Cu4SiSnO8 (P2/m): finding the biaxial strain in the (001) plane that gives a chosen strain normal to the plane

Which biaxial strain in the (001) plane brings the strain normal to the plane of Cu4SiSnO8 (P2/m) to 2.50 %, within 0.20 %? Calculations with PBE, carried out in VASP, settle this. Only the settings -3, -1.5, +1.5 and +3 % can be computed.

At +3 %, the calculation yields −2.12 %. The current value is too low. Since a crystal that is stretched in a plane usually gets thinner across it, the setting should move accordingly. The next run uses −1.5 %. Its value is 1.19 %. By a linear estimate, the target lies at about −3.3 %. The closest setting we can use is −3 %, which gives 2.51 %. This lies within the tolerance. The search ends here.